This entry searches 10 crystals of space group P3m1 for one whose elastic constant C11 is 263 GPa to within 4 GPa. Candidates are calculated one after another with MACE-MPA-0+D3(BJ), using MACE. The following table gives, for each candidate, the mean nearest-neighbour distance obtained in earlier calculations.

| candidate | mean nearest-neighbour distance (Å) |
|---|---|
| Ga3InSe2S2 | 2.4545 |
| InAlN2 | 1.9480 |
| GaIn3S4 | 2.4921 |
| Mg2ZnCdO4 | 1.9960 |
| ZnHgS2 | 2.4120 |
| Mg2Zn4Se5S | 2.4533 |
| AlGaSeS | 2.3906 |
| TiSn2SeS5 | 2.5373 |
| Mg2Hg4Te3Se3 | 2.6916 |
| LaAlTe3 | 2.8145 |

The choice is guided by earlier results for crystals of space group P3m1, in which the elastic constant C11 mostly falls as the mean nearest-neighbour distance rises.

The crystal Mg2Hg4Te3Se3 comes first, and its elastic constant C11 turns out to be 60 GPa. To bring the result up, a crystal with a smaller mean nearest-neighbour distance is needed, and InAlN2, with a mean nearest-neighbour distance of 1.9480 Å, gives 262 GPa. With this the result falls inside the tolerance, which identifies the crystal that was looked for.